**Finding the biaxial strain in the (0001) plane that gives Al4C3 (R-3m) a chosen density**

Which biaxial strain in the (0001) plane brings the density of Al4C3 (R-3m) to 2.877 g/cm³, give or take 0.008 g/cm³? Runs with PBE in GPAW settle it. The available runs cover -1.6, -0.8, 0, +0.8 and +1.6 % and nothing in between.

At 0 %, the first calculation yields 2.919 g/cm³. It is known that stretching a crystal usually lowers its density. With the current value too high, the search moves to +0.8 % and obtains 2.880 g/cm³. The value meets the target of 2.877 g/cm³ within the tolerance. The search is complete after two runs.